To locate the strain along [0001] under uniaxial stress that brings the volume per atom of TaSi3C4 (P3m1) to 11.19 Å³ (tolerance 0.01 Å³), we carried out a series of PET-MAD-S 1.6 calculations with UPET 0.3.1. Calculations are available only at the following settings: -1.6, -0.8, 0, +0.8 and +1.6 %.

The first setting, 0 %, gives a value of 11.29 Å³.

Because stretching a crystal usually gives it more volume, a value that is too high indicates on which side the target lies. The next run was therefore made at -1.6 % and yielded 11.19 Å³. The result is within the tolerance, so no further runs were required.